This entry determines the share of C replaced by Ge at which the volume per atom of Si3Sn2C5 (P3m1) reaches 21.21 Å³, within 0.60 Å³, using PBE calculations in GPAW. The data cover the settings 0, 20, 60, 80 and 100 % and no others.

A first calculation at 80 % returns 22.45 Å³. Too high, and with only one point the trend is unknown. A run at 100 % gives 25.03 Å³. Since the result moved the wrong way, 60 %, on the opposite side, is tried next and gives 19.67 Å³. The target of 21.21 Å³ lies between the results for the neighbouring settings 60 % and 80 %, but neither result is within the tolerance. The closest is 80 %, with 22.45 Å³. A straight line between the two results reaches the target at about 71 %.